Locating a target ionisation energy within a set of films with (110) faces

Calculations with VASP 6.6.1 at the r2SCAN level were carried out candidate by candidate to find which of 12 films with (110) faces has an ionisation energy of 4.07 eV within 0.07 eV.

The following table collects the band gaps of the candidates, which are known from earlier calculations.

| candidate | crystal structure | film | band gap (eV) |
|---|---|---|---|
| SiC(110) | zinc blende | 4.6 Å, H-capped | 3.103 |
| Ba2S3(110) | I4_1md | 4.2 Å | 2.243 |
| BiAsSe(110) | Pnma | 8.7 Å | 1.107 |
| MgTe(110) | zinc blende | 11.5 Å | 2.913 |
| Cs2NaInCl6(110) | Fm-3m | 11.1 Å | 3.571 |
| MgGeP2(110) | I-42d | 6.1 Å | 0.781 |
| CdGeAs2(110) | I-42d | 6.3 Å | 0.673 |
| MgPb2Te2Se(110) | I4mm | 6.3 Å | 1.000 |
| ZrCoSb(110) | half-Heusler | 8.6 Å | 0.182 |
| SiGe(110) | zinc blende | 15.7 Å, H-capped | 1.097 |
| MgSnAs2(110) | I-42d | 8.6 Å | 1.115 |
| Cd3SeS2(110) | Cmc2_1 | 18.8 Å | 1.771 |

Earlier results for films with (110) faces show that those with a larger band gap mostly have a higher ionisation energy. This guides the choice among the candidates.

The search starts with SiC(110), which yields an ionisation energy of 5.43 eV. The value lies above the target, and the next candidate, MgSnAs2(110), has a smaller band gap of 1.115 eV. It yields 5.40 eV. With the result above the target, we turned to ZrCoSb(110), whose band gap of 0.182 eV is smaller, and found 4.05 eV. As this value agrees with 4.07 eV within the tolerance, this is the crystal sought, and the search ends here.